We used MACE 0.3.16 with MACE-MPA-0 to work out which strain along [001] under uniaxial stress gave BaSrZr2O6 (Pmm2) a transverse strain of -0.3 %, allowing 0.1 % either way. Only the settings -3, -1.5, +1.5 and +3 % are admissible for the calculations.

Our first try was at -1.5 %, which came out at 0.3 %.
At this point the value was too high. We knew that a crystal that is stretched in one direction usually shrinks across it, so we moved to +3 %, which gave -0.7 %.
The linear estimate from the last two runs put the target at about +1.2 %, so we went to +1.5 %, the nearest available setting. That gave -0.3 %.
That fell inside the tolerance, and we were done after three runs.